Target: a volume per atom of 13.432 Å³ for Sr2Nb2O7 (Cmc2_1), within 0.010 Å³, reached by adjusting the biaxial strain in the (100) plane. Each run is a PBEsol calculation in VASP 6.6.1. Runs can be performed at the following settings only: -1.5, -1, -0.5 and 0 %.

First, 0 % is tried, giving 13.729 Å³. So far the result is too high. It is known that stretching a crystal usually gives it more volume. The next setting was therefore −0.5 %, which gave 13.629 Å³. A straight line through the two latest results meets the target at about −1.48 %. The setting −1.5 % is taken as nearest and gives 13.430 Å³. This is within the tolerance of the target, and the search ends.